Finding the pressure at which ReMo3Te4S4 (Pm) reaches a given lattice parameter a

In this exercise we look for the pressure at which ReMo3Te4S4 (Pm) has a lattice parameter a of 5.966 Å, within 0.002 Å. The calculations are done with rev-vdW-DF2 in CP2K 2026.2. In this exercise the calculations can be carried out only at the settings 0, 0.5, 1 and 2 GPa, so the answer must be chosen from among these values.

Starting at 0 GPa, we find 5.983 Å. So far the value is too high. Since pressure usually shortens the lattice parameters, the next setting should lie on the side that corrects this, and we therefore try 1 GPa, which gives 5.967 Å. The result is within the tolerance of the target, so we stop here, having made two runs.